We look for a crystal with an elastic constant C33 of 384.36 GPa within 20.00 GPa among 8 crystals that contain tantalum. Each candidate gets its own MACE-MPA-0 calculation in MACE. The table below lists the volume per atom for each candidate, taken from earlier calculations.

```
candidate    structure  volume per atom (Å³)
Ta2Co9W            R3m                11.994
Li2TaOsS6           R3                18.210
Ta5V5N12          P321                10.252
Ta2MnFe         P4/mmm                14.267
Zr3Ta2CrC6        P3m1                11.631
Li16Ta2P8O         R-3                15.897
Ta3Co7Mo3          R3m                13.065
TiTa4NbC2N4       P3m1                10.912
```

Earlier results on crystals that contain tantalum guide the search. In that group, crystals whose volume per atom is larger mostly have a lower elastic constant C33.

Li16Ta2P8O comes first. Its elastic constant C33 is 88.52 GPa. We need a smaller volume per atom and take Zr3Ta2CrC6, with 11.631 Å³. It returns 507.75 GPa. Fitting a straight line to the last two results places the target at a volume per atom of about 12.887 Å³. Ta3Co7Mo3, at 13.065 Å³, is the closest of those left, and its result is 389.96 GPa. The answer is Ta3Co7Mo3: its value of 389.96 GPa meets the target of 384.36 GPa after three runs.